# Search for a target maximum zone-centre phonon frequency without LO shift among crystals that contain nickel

Which of 14 crystals that contain nickel has a maximum zone-centre phonon frequency without LO shift of 202.4 cm⁻¹, within 5.0 cm⁻¹? The maximum zone-centre phonon frequency without LO shift is calculated for one candidate at a time with MACE-MPA-0 in MACE 0.3.16. For each candidate the mean atomic mass is known beforehand:

```
candidate    structure  mean atomic mass (u)
Al2NiAg            R3m                    55
Ni3RuSi8          R-3m                    42
In2Ni3Au          I4mm                   100
TaAl2Ni        Heusler                    73
Ti2NiPtGe2         R3m                    82
NiMo3       Cu3Au type                    87
MnNiPdPt          Pmmm                   104
MnNiS2            R-3m                    44
Mg3Mn2Ni        P4/mmm                    40
MnNi6Pt           Pmm2                    75
Fe2Ni2Pt          R-3m                    85
HfCoNiSi2        I-4m2                    70
CoNi3PtGe         P3m1                    84
Ni3Ag3Sb2         P4mm                    93
```

Candidates are selected according to a trend among crystals that contain nickel: earlier results show that a higher mean atomic mass mostly goes with a lower maximum zone-centre phonon frequency without LO shift.

1. Starting with MnNi6Pt, the result is 260.5 cm⁻¹.
2. The value is too high. Ni3Ag3Sb2 is calculated next, because its mean atomic mass of 93 u is higher. The result is 179.8 cm⁻¹.
3. A straight line through the last two results puts the target at a mean atomic mass of about 88 u. Of those left, NiMo3 comes nearest (87 u) and gives 202.7 cm⁻¹.

This crystal is therefore the one sought, and the search ends.